### Locating the biaxial strain in the (001) plane at which BaS (rock salt) attains a given in-plane stress

Using PBEsol in VASP, we determined the biaxial strain in the (001) plane required for the in-plane stress of BaS (rock salt) to equal -1.32 GPa within 0.20 GPa. Runs are available at -2, -1, +1 and +2 % and at no other settings.

We began at +1 %, which yielded 1.08 GPa. It is known that more stretching needs more tensile stress. With the current value too high, the search moved to -2 %, where the result was -2.67 GPa. A straight line through the last two points reaches the target at about -0.9 %. The nearest available setting is -1 %, which gave -1.25 GPa. The result is within the tolerance, and no further runs were needed. In total the search took three runs.

For reference, the runs described above are summarised below in chronological order.

```
strain (%)  in-plane stress (GPa)
1                            1.08
-2                          -2.67
-1                          -1.25
```